The question now is at which biaxial strain in the (001) plane the mean nearest-neighbour distance of NaCuO (I4/mmm) reaches 1.983 Å, to within 0.002 Å. I answer it with PBE calculations in VASP 6.6.1. Keep in mind that the only settings I am able to compute are -3.6, -2.4, -1.2 and 0 %.

My first calculation is at 0 %. It gives 2.031 Å. Since the value is too high and stretching a crystal usually moves its atoms apart, I shift to −2.4 %. The result there is 1.999 Å. Drawing a straight line through the last two results, I expect the target near −3.6 %. I take the closest available setting, −3.6 %, and get 1.983 Å. The result lies within the tolerance of the target, so I am done after three runs.

For reference, here are all of these runs in the order I carried them out.

| strain (%) | mean nearest-neighbour distance (Å) |
|---|---|
| 0 | 2.031 |
| −2.4 | 1.999 |
| −3.6 | 1.983 |